# MgCl2 (CdI2 type): setting the mean nearest-neighbour distance by biaxial strain in the (0001) plane

The question is which biaxial strain in the (0001) plane brings the mean nearest-neighbour distance of MgCl2 (CdI2 type) to 2.5125 Å, within 0.0008 Å. Calculations with r2SCAN+D3(BJ) in the unnamed code answer it. The available settings are 0, +0.5, +1 and +1.5 %. No others can be run.

Run one is at 0 %. It gives 2.4973 Å. The value so far is too low. It is known that stretching a crystal usually moves its atoms apart. This points to +1 %. The run there gave 2.5077 Å.

A straight line through the last two runs reaches the target near +1.46 %. The nearest available setting is +1.5 %. It gives 2.5130 Å. This matches the target within the tolerance. The search ends here.